Goal of this workflow: among 10 crystals of four elements, find one whose effective hole mass is within 0.040 mₑ of 0.681 mₑ. The candidates are calculated one at a time in VASP 6.6.1 at the PBE level. Before these calculations, the crystal structures had been relaxed with PBEsol.

The table below lists the band gap of each candidate, taken from earlier calculations.

```
candidate,structure,band gap (eV)
AlIn2SbP2,Imm2,0.36
BaZrGa2O6,P4/mmm,1.60
SrLi4Se2I2,P4/mmm,2.08
MgTa2SiO8,P2,3.39
HfSnPb2O6,I4mm,2.44
LaAl2BiO6,P4/nbm,2.99
Y2ScGaN4,C2/m,0.62
AlGa7As5P3,Cm,0.97
Ca4BiSbO,I4mm,0.83
MgZnAl4O8,F-43m,4.47
```

Among crystals of four elements, a larger band gap has mostly gone with a larger effective hole mass in earlier results, and the search uses this to choose candidates. For Ca4BiSbO, the first candidate, we get 0.222 mₑ. Below target. Going to a larger band gap, we calculate SrLi4Se2I2 (2.08 eV) and get 0.690 mₑ. Since the value is within the tolerance, this is the crystal the search was meant to find.